To identify a crystal with an electron affinity of 2.091 eV (tolerance 0.090 eV) among 15 films that contain aluminium, HSE06@PBE calculations were run in GPAW 26.7.0 for one candidate at a time. All crystal structures had been relaxed with PBE before these calculations. Earlier calculations had given the band gap of every candidate. These values are collected in the following table.

```
candidate	crystal structure	film	band gap (eV)
AlP(110)	zinc blende	3.9 Å	3.11
YAlO3(11-20)	–	11 Å, O at the surface	5.62
Al5Ga5In5Sb6As9(010)	–	10 Å, Sb at the surface	0.86
Al2Ga2BiSb2As(11-20)	–	9 Å, As at the surface	1.14
AlGaSbP(11-20)	R3m	8.3 Å	1.50
AlGaS3(001)	C2/m	20.6 Å	2.31
AlGa2Sb3(100)	Imm2	4.4 Å	1.68
AlIn3P4(010)	Cm	4.1 Å	2.60
Al10Ga5Sb6As9(100)	–	10 Å, Sb at the surface	0.95
Ga3AlN4(11-20)	P3m1	6.4 Å	3.16
AlGa2P2N(010)	–	7 Å, P at the surface	2.55
Al2O3(0001)	R-3c	17.5 Å	6.47
AlInAs2(11-20)	R3m	8.4 Å	1.80
Al2InAs2P(100)	Imm2	4.1 Å	2.58
AlGaInN3(11-20)	P3m1	4.9 Å	1.68
```

The choice was guided by earlier results for films that contain aluminium, in which a larger band gap mostly went with a smaller electron affinity.

1. For AlP(110), the first crystal calculated, the result was 3.450 eV.
2. The next candidate, YAlO3(11-20), was chosen for its larger band gap of 5.62 eV, because the previous value was too high. It gave 2.127 eV.

This crystal was therefore the one sought, and the search ended.